Target density of states near the Fermi level within crystals of space group R3m

This search covers 14 crystals of space group R3m. It seeks a density of states near the Fermi level of 0.20 states/eV per atom (tolerance 0.01 states/eV per atom) and calculates it with r2SCAN in VASP for one candidate at a time. Structures were relaxed beforehand with rev-vdW-DF2. The mean atomic mass of each candidate is already known:

\begin{tabular}{lr}
\hline
candidate & mean atomic mass (u) \\
\hline
TiPbTe3 & 127.57 \\
VGaGe2 & 66.48 \\
Si3GeC6 & 22.90 \\
Si2GeC2 & 30.56 \\
SnGeSiC & 57.86 \\
NiSe & 68.83 \\
Si3GePb2C4 & 61.93 \\
Ti2Si3C5 & 24.00 \\
Zr2Si3GeC4 & 38.74 \\
GePbSbAs & 119.13 \\
Si3Ge2Sn2C3 & 50.30 \\
WC & 97.93 \\
Hf2Si3GeC4 & 56.19 \\
GePbBiAs & 140.93 \\
\hline
\end{tabular}

Earlier results for crystals of space group R3m show that those with a higher mean atomic mass mostly have a higher density of states near the Fermi level. This guides the choice here.

First: NiSe, with a density of states near the Fermi level of 0.51 states/eV per atom. Too high. Next comes Si3GeC6, with a lower mean atomic mass of 22.90 u, giving 0.16 states/eV per atom. A linear estimate gives a mean atomic mass of about 28.15 u. The closest remaining candidate is Si2GeC2, at 30.56 u, with 0.21 states/eV per atom. That matches the target of 0.20 states/eV per atom, so this is the crystal sought. The search ends after three runs.